The biaxial strain in the (010) plane at which the volume per atom of Ta3CN2 (Amm2) reaches 11.68 Å³, within 0.01 Å³, is sought. It is determined by calculations with PBEsol in Quantum ESPRESSO. No settings other than 0, +0.5, +1 and +1.5 % are available for runs.

The initial run is carried out at 0 % and gives 11.45 Å³. So far the value is too low. It is known that stretching a crystal usually gives it more volume, and the search is therefore moved to +1 %, where 11.60 Å³ results. A straight line through the last two runs reaches the target at about +1.53 %. The nearest available setting, +1.5 %, gives 11.68 Å³. The result agrees with the target, 11.68 Å³, to within the tolerance. The search is therefore stopped.

All runs are summarised in the following table, in chronological order.

| strain (%) | volume per atom (Å³) |
|---|---|
| 0 | 11.45 |
| 1 | 11.60 |
| 1.5 | 11.68 |